### Candidates for a target formation energy among crystals that contain lanthanum

Which of 15 crystals that contain lanthanum has a formation energy of -0.41 eV/atom within 0.10 eV/atom? Candidates are calculated one at a time with PBE in VASP.

Candidate volumes per atom from earlier calculations are tabulated below.

<table>
<tr><th>candidate</th><th>structure</th><th>volume per atom (Å³)</th></tr>
<tr><td>LaScO3</td><td>P3m1</td><td>14.2</td></tr>
<tr><td>LaNdBi2</td><td>R-3m</td><td>36.2</td></tr>
<tr><td>LaVRhSn4</td><td>Pnma</td><td>23.0</td></tr>
<tr><td>Li6LaYSb4</td><td>P2/m</td><td>22.3</td></tr>
<tr><td>La4Zr3O12</td><td>R-3</td><td>14.1</td></tr>
<tr><td>LaSc2GaO6</td><td>R3</td><td>12.4</td></tr>
<tr><td>Ca3LaSi8</td><td>P-4m2</td><td>21.1</td></tr>
<tr><td>Ba2LaNbSe6</td><td>C2/m</td><td>31.3</td></tr>
<tr><td>LaMnPb2</td><td>I4/mmm</td><td>27.8</td></tr>
<tr><td>LaMnP</td><td>P6_3/mmc</td><td>20.7</td></tr>
<tr><td>LaYBr3Cl3</td><td>P3</td><td>28.8</td></tr>
<tr><td>La2TaAlO7</td><td>Cmmm</td><td>14.7</td></tr>
<tr><td>La2SO2</td><td>P-3m1</td><td>19.9</td></tr>
<tr><td>La2In11Ni15</td><td>Cm</td><td>16.7</td></tr>
<tr><td>CsLaHf2O6</td><td>P4/mmm</td><td>14.5</td></tr>
</table>

Among crystals that contain lanthanum, volume per atom and formation energy mostly rise together in earlier results: a larger volume per atom goes with a higher formation energy. The search uses this. The search starts with LaMnPb2, which gives -0.18 eV/atom. To bring the value down, a crystal with a smaller volume per atom is taken: LaVRhSn4, at 23.0 Å³. Its result is -0.37 eV/atom. This crystal is the one sought. The search is complete.